The question here is which biaxial strain in the (001) plane brings the Fermi velocity of TiNbN2 (P4/mmm) to 11.24 ×10⁵ m/s within 0.03 ×10⁵ m/s. It is answered with HSE06 calculations in VASP. The choice is limited to -1.6, -0.8, 0, +0.8 and +1.6 %, because runs were possible only at these settings.

The search begins at 0 %, and the result there is 11.11 ×10⁵ m/s. Because the value is too low and one run gives no direction, a second calculation is done at +1.6 %. The result is 10.61 ×10⁵ m/s. The direction was wrong. A run on the other side, at −1.6 %, gives 11.30 ×10⁵ m/s.

With the target between the values at −1.6 % and 0 %, the next setting is −0.8 %, which gives 11.23 ×10⁵ m/s. The difference from the target is within the tolerance, and the search was complete after four runs. By interpolation between the runs, exactly 11.24 ×10⁵ m/s corresponds to about −0.914 %.